Calculations with LDA in Quantum ESPRESSO 7.5, carried out for one candidate at a time, are used to find which of 11 crystals of space group P4mm has a minimum direct gap of 1.133 eV within 0.050 eV. A relaxation with rev-vdW-DF2 preceded these calculations and supplied the crystal structures. The mean atomic mass of each candidate is already known and is listed below.

```
candidate,mean atomic mass (u)
CaSnO2,47.70
PbSnS2,97.51
MgSn2O3,51.62
LiAlO2,16.48
MgSnO2,43.75
MgGe2Sn3O6,51.81
MgCdSn2O4,54.77
CdSnO2,65.78
LiSbO2,40.17
MgSnS2,51.78
SrSnO2,59.58
```

In earlier work on crystals of space group P4mm, crystals with a higher mean atomic mass were mostly found to have a smaller minimum direct gap. The search uses this tendency to select candidates.

The search begins with LiSbO2, whose minimum direct gap comes out as 1.744 eV. A result above the target calls for a crystal with a higher mean atomic mass. The next candidate, CdSnO2 (65.78 u), gives 1.124 eV. With its result inside the tolerance, this crystal is the one sought, and no further candidates are examined.